Target longitudinal speed of sound among crystals of space group I-4 that contain nitrogen

Target: longitudinal speed of sound of 7.58 km/s (tolerance 0.10 km/s). Candidates: 15 crystals of space group I-4 that contain nitrogen. Method: PBEsol, VASP, one candidate per run.

The candidates and their known mean atomic mass:

```json
[
  {"candidate": "Al2GaBN4", "mean atomic mass (u)": 23.8},
  {"candidate": "AlGa4N5", "mean atomic mass (u)": 37.6},
  {"candidate": "ScZn2PN4", "mean atomic mass (u)": 32.8},
  {"candidate": "BNO4", "mean atomic mass (u)": 14.8},
  {"candidate": "MgAl2GeN4", "mean atomic mass (u)": 25.9},
  {"candidate": "Ag2AsPN4", "mean atomic mass (u)": 47.2},
  {"candidate": "Zn2GaPN4", "mean atomic mass (u)": 35.9},
  {"candidate": "Sc2AlGaN4", "mean atomic mass (u)": 30.3},
  {"candidate": "ScAl2GaN4", "mean atomic mass (u)": 28.1},
  {"candidate": "Zn2AlPN4", "mean atomic mass (u)": 30.6},
  {"candidate": "Ga4InN5", "mean atomic mass (u)": 46.4},
  {"candidate": "Ge5SnN8", "mean atomic mass (u)": 42.4},
  {"candidate": "Zn2InPN4", "mean atomic mass (u)": 41.6},
  {"candidate": "AlNO4", "mean atomic mass (u)": 17.5},
  {"candidate": "MgIn2GeN4", "mean atomic mass (u)": 47.8}
]
```

Trend used for selection, valid for crystals of space group I-4 that contain nitrogen: a higher mean atomic mass usually goes with a lower longitudinal speed of sound, according to earlier results.

First calculated: Ga4InN5, with a longitudinal speed of sound of 6.85 km/s. Too low. Next candidate with a lower mean atomic mass: Zn2InPN4 (41.6 u), result 6.92 km/s. This is too low, so a crystal with a lower mean atomic mass is next: AlGa4N5, with 37.6 u. It gives 7.77 km/s. No untried candidate has a mean atomic mass in the interval from 37.6 u to 41.6 u, which is where the results so far and the search rule place the wanted crystal. The search therefore ended without finding it. The closest result was 7.77 km/s, obtained for AlGa4N5.